# Finding a crystal with a given density of states near the Fermi level among crystals of space group Fm-3m

Goal: a density of states near the Fermi level of 0.780 states/eV per atom, within 0.050 states/eV per atom. Candidates: 10 crystals of space group Fm-3m. Method: PBEsol in VASP, one candidate per run. Relaxation of the structures was done earlier, with PBE.

Known values of the mean atomic mass for all candidates:

| candidate | mean atomic mass (u) |
|---|---|
| La2MnFeO6 | 48.5 |
| BaWF6 | 54.4 |
| FeNi6Pt | 75.4 |
| La2TiFeO6 | 47.8 |
| Fe3Si | 48.9 |
| TaNb3 | 114.9 |
| Ba2ZnOsO6 | 62.6 |
| Y2AlFeO6 | 35.7 |
| MnFeNi6 | 57.9 |
| Ca2LiOsO6 | 37.3 |

Among crystals of space group Fm-3m, earlier results link mean atomic mass and density of states near the Fermi level. A higher mean atomic mass mostly means a higher density of states near the Fermi level. We pick candidates on that basis. First candidate: Ca2LiOsO6. Result: 0.422 states/eV per atom. The value is too low. A higher mean atomic mass should help, so we try BaWF6 (54.4 u). It gives 1.804 states/eV per atom. This is too high, so we need a lower mean atomic mass. La2TiFeO6 has 47.8 u. Its result is 0.274 states/eV per atom. A linear estimate from the last two results gives a mean atomic mass of about 50.0 u. The closest remaining candidate is Fe3Si (48.9 u). Its result is 0.755 states/eV per atom. This is the crystal we were looking for.